Task: find the shear strain between [110] and [001] that brings the maximum zone-centre phonon frequency without LO shift of FeNi (P4/mmm) to 512.70 cm⁻¹ (tolerance 3.00 cm⁻¹). Method: EAM, program: LAMMPS. Only the following settings are available for calculation: 0, +1.8, +3.6 and +5.4 %.

First run: +3.6 %, result 540.01 cm⁻¹. The value is too high, and the direction is not yet known. A second run at +5.4 % gives 564.14 cm⁻¹. A straight line through the last two runs reaches the target at about +1.6 %. The nearest available setting is +1.8 %, which gives 520.11 cm⁻¹.

The value moved toward the target but did not reach it. Going further, to 0 %, gives 511.62 cm⁻¹. This meets the target 512.70 cm⁻¹ within the tolerance. The search ends, having taken four runs. An exact value of 512.70 cm⁻¹ corresponds, by interpolation, to about +0.23 %.